Among 13 crystals that contain sulfur, which one has a minimum direct gap of 0.96 eV, within 0.10 eV? I find out with MS2 calculations in VASP 6.6.1, one crystal at a time. Before these calculations, I relaxed the crystal structures with a different method, PBE.

The following table gives the known mean atomic mass of every candidate.

| candidate | structure | mean atomic mass (u) |
|---|---|---|
| Mg2SeS | P3m1 | 39.9 |
| ZrHfGe2S8 | P2 | 56.0 |
| ZnS | NiAs type | 48.7 |
| CaTiS3 | P4mm | 36.8 |
| Ge5Te2SeS2 | I4mm | 76.1 |
| Cd5Se2S3 | R3m | 81.6 |
| NaScTeS | R3m | 56.9 |
| LiLaSO | P4/nmm | 48.5 |
| Ge2TeS | Cm | 76.2 |
| TaNbS5 | Pmn2_1 | 62.0 |
| SiS2 | I-42d | 30.7 |
| CdHgS2 | P-4m2 | 94.3 |
| CdSbS2Cl | Pnma | 66.7 |

In earlier results for crystals that contain sulfur, the mean atomic mass and the minimum direct gap mostly move in opposite directions: a higher mean atomic mass usually means a smaller minimum direct gap. I let this guide the search.

1. My first calculation is for LiLaSO, which gives 3.56 eV.
2. The result is above the target. I therefore choose CdHgS2, with a higher mean atomic mass of 94.3 u, and get 0.47 eV.
3. A straight line through the last two results puts the target at a mean atomic mass of about 87.0 u. Of the candidates left, Cd5Se2S3 comes nearest (81.6 u), and it gives 0.97 eV.

This is the crystal I was looking for, so the search ends after three runs.